**Identification of a crystal with the required effective hole mass among crystals of space group Amm2 that contain oxygen**

Among 11 crystals of space group Amm2 that contain oxygen, one with an effective hole mass of 0.460 mₑ within 0.050 mₑ is searched for. Each candidate is calculated in turn with PBEsol using VASP 6.6.1. For each candidate, the minimum direct gap from previous calculations is shown in the table below.

| candidate | minimum direct gap (eV) |
|---|---|
| KYSn2O6 | 2.19 |
| KZr2BiO6 | 3.91 |
| KHf2BiO6 | 3.91 |
| ScTaGe2O6 | 3.03 |
| VPb2AsO6 | 1.41 |
| MgZn7O8 | 0.85 |
| BaZr2SnO6 | 3.39 |
| CaZr3Pb2O9 | 3.33 |
| Ca2TiSnO6 | 3.52 |
| KLaHf2O6 | 3.71 |
| Cd2SeSO8 | 2.45 |

For crystals of space group Amm2 that contain oxygen, earlier calculations indicate that the effective hole mass is mostly larger where the minimum direct gap is larger. Candidates are selected with this in mind.

For Cd2SeSO8, the first candidate, the effective hole mass comes out as 1.579 mₑ.

The result is too high. MgZn7O8, whose minimum direct gap is smaller at 0.85 eV, follows and gives 0.477 mₑ.

With two runs made in total, this crystal is identified as the one sought.